### Determination of the biaxial strain in the (111) plane at which AlAs (zinc blende) attains a target mean nearest-neighbour distance

The aim was to find the biaxial strain in the (111) plane for which the mean nearest-neighbour distance of AlAs (zinc blende) equals 2.4625 Å to within 0.0004 Å. To this end, PET-MAD-S 1.6 calculations were run with UPET. Calculations can be performed only at the following settings: -1, 0, +1 and +2 %.

The search was started at 0 %. The result was 2.4601 Å. A value that is too low has been obtained up to this point. Since stretching a crystal usually moves its atoms apart, the setting +2 % is selected next, and the result is 2.4627 Å. This lies within the tolerance, and the search is ended.